Density of states near the Fermi level of WMoSi4 (Cmmm) as a function of thickness of a film with (010) faces

Search log for WMoSi4 (Cmmm): which thickness of a film with (010) faces gives a density of states near the Fermi level of 0.46 states/eV per atom, with a tolerance of 0.04 states/eV per atom? Each point is a PBE calculation in VASP 6.6.1. For the structures, a prior PBEsol relaxation was used. Only 3.9, 7.8, 11.7 and 15.6 Å are available as settings for the runs.

First run at 11.7 Å: 0.39 states/eV per atom. This falls short of the target, but a single result does not fix the direction, so the second calculation is placed at 15.6 Å. It comes out at 0.30 states/eV per atom.

Next comes 3.9 Å, on the other side, because the previous step led away from the target. It yields 1.12 states/eV per atom. Between 3.9 Å and 11.7 Å the value must cross the target. A run at 7.8 Å, in that interval, gives 0.48 states/eV per atom. Close enough to 0.46 states/eV per atom. Done after four runs.